### Matching a wanted maximum zone-centre phonon frequency without LO shift within a set of crystals of two elements

The task is to find, among 15 crystals of two elements, one whose maximum zone-centre phonon frequency without LO shift is 200.3 cm⁻¹, within 10.0 cm⁻¹. Candidates are calculated one after another with PET-OMat-S in UPET.

For each candidate, the volume per atom from earlier calculations is listed here.

| candidate | volume per atom (Å³) |
|---|---|
| Nb2W (CdI2 type) | 17.5 |
| Ac3Ge (P6_3/mmc) | 35.1 |
| Mn2Pt (Immm) | 14.4 |
| FeNi9 (P-6m2) | 10.9 |
| Zr3N2 (R3m) | 14.7 |
| SiC7 (P-43m) | 6.9 |
| AlMo3 (Cu3Au type) | 15.5 |
| Cu4Ag3 (I4/mmm) | 14.4 |
| Pt7Rh3 (P3m1) | 15.3 |
| Zr10Pb7 (P-31m) | 23.9 |
| MgO (rock salt) | 9.6 |
| LaSi2 (P6/mmm) | 21.6 |
| Ni5Te8 (C2/m) | 21.5 |
| MgAl (Fd-3m) | 19.5 |
| Ta2Mo (P-3m1) | 17.4 |

Among crystals of two elements, a larger volume per atom has mostly gone with a lower maximum zone-centre phonon frequency without LO shift in earlier results, and this guides which candidate we try.

The calculation for MgAl, our first candidate, gives a maximum zone-centre phonon frequency without LO shift of 261.1 cm⁻¹. That result is too high, so a crystal with a larger volume per atom comes next: Ni5Te8, whose volume per atom is 21.5 Å³. It gives 200.9 cm⁻¹. The result is close enough to 200.3 cm⁻¹, so we have found the crystal we were after.